## Finding the pressure that gives ZrTi5 (P-6m2) the density I want

To find the pressure at which ZrTi5 (P-6m2) has a density of 5.92 g/cm³ (within 0.04 g/cm³), I ran a series of WC calculations with SIESTA 5.4.2. Keep in mind that the available settings are limited to 0, 5, 10 and 20 GPa.

The first run, at 0 GPa, gives 5.14 g/cm³. At this point the result is too low. We know that pressure raises the density, so the search moves to 5 GPa, and that run gives 5.35 g/cm³.

Drawing a straight line through the two most recent points puts the target near 18.6 GPa, so the next run is at 20 GPa, the closest setting available, and it yields 5.90 g/cm³. That is within the tolerance of the target, so the search stops here.